## Which pressure puts the volume per atom of La2TiFeO6 (P4/mmm) where we want it

To find the pressure that brings the volume per atom of La2TiFeO6 (P4/mmm) to 11.850 Å³ (within 0.020 Å³), I ran a series of PBE calculations with Quantum ESPRESSO 7.5. The choice is limited to 0, 1.5, 3 and 6 GPa, so any answer has to be one of those.

At 0 GPa the result is 12.241 Å³. At this point the result is too high. The physics helps here: pressure lowers the volume per atom. So 1.5 GPa is the sensible next step, and it returns 12.127 Å³.

Fitting a straight line to the last two runs suggests 5.1 GPa. The closest setting on offer is 6 GPa, and the result is 11.838 Å³. That is within the tolerance, so the search stops here.

Below is a summary of every calculation mentioned above, listed in the order it was done.

```
pressure (GPa)  volume per atom (Å³)
0                             12.241
1.5                           12.127
6                             11.838
```